Which of 12 crystals of space group Cm has a transverse speed of sound of 2.679 km/s, within a tolerance of 0.080 km/s? To answer this, the transverse speed of sound of individual candidates is calculated in turn with PET-OMat-S in UPET. Values of the mean nearest-neighbour distance, obtained in earlier calculations, are available for all candidates and are given below.

| candidate | mean nearest-neighbour distance (Å) |
|---|---|
| LuScC3N6 | 1.414 |
| AlIn4AuAs5P | 2.557 |
| Li4VInO6 | 1.833 |
| Rb2Sn4Br5Cl5 | 2.821 |
| AlIn4Sb5 | 2.803 |
| Ba4Y2ScAlSe10 | 2.775 |
| Cd5Te2Se2S | 2.680 |
| Al4InAs2P3 | 2.426 |
| Ga4In2As3N3 | 2.159 |
| Cu3Sn2Sb2 | 2.703 |
| In2B3Sb3As2 | 2.311 |
| Nb2W2As3P5 | 2.500 |

For crystals of space group Cm, previous results suggest that the mean nearest-neighbour distance and the transverse speed of sound tend to move in opposite directions: those with a larger mean nearest-neighbour distance mostly have a lower transverse speed of sound. This serves as a guide in the present search.

The search begins with In2B3Sb3As2, for which the calculation gives 1.916 km/s.

Since the result falls short of the target, the next candidate is chosen with a smaller mean nearest-neighbour distance. This is Li4VInO6, with a mean nearest-neighbour distance of 1.833 Å, and its calculation yields 2.680 km/s.

This crystal is therefore the one that was sought, and the search ends after two runs.